Target: a band gap of 1.019 eV, within 0.200 eV, among 10 crystals of three elements. Each candidate is calculated in turn using r2SCAN in GPAW. The crystal structures had been relaxed beforehand with PBE.

The mean atomic mass of each candidate is already known and is listed below.

| candidate | structure | mean atomic mass (u) |
|---|---|---|
| In3AsP2 | I-4m2 | 80.2 |
| GaBO3 | R-3c | 25.7 |
| AlGaO3 | R32 | 28.9 |
| ZrTiS4 | Pc | 44.6 |
| TiCu4S4 | I-42m | 47.8 |
| LiAgS | half-Heusler | 49.0 |
| TaMo2C3 | P-6m2 | 68.1 |
| AlInBi2 | P-4m2 | 139.9 |
| Ga2TlP3 | I-4m2 | 72.8 |
| AlFeNi2 | P4/mmm | 50.1 |

Among crystals of three elements, a higher mean atomic mass has mostly gone with a smaller band gap in earlier results. The choice follows this.

First comes AlGaO3. Its band gap is 4.471 eV. As the value is above the target, In3AsP2 is chosen next for its higher mean atomic mass of 80.2 u. It yields 0.489 eV. By a linear estimate, the target corresponds to a mean atomic mass of about 73.4 u. Of the remaining candidates, Ga2TlP3 is closest at 72.8 u. Its result is 0.748 eV. A straight line through the last two results puts the target at a mean atomic mass of about 65.1 u. Of those left, TaMo2C3 comes nearest (68.1 u) and gives 0.000 eV. Contrary to the rule of thumb, the result for TaMo2C3 moves away from the target, so the mean atomic mass is only a rough guide. The search continues. As the value is below the target, LiAgS is chosen next for its lower mean atomic mass of 49.0 u. It yields 0.889 eV. Close enough to 1.019 eV, so this crystal is the one looked for.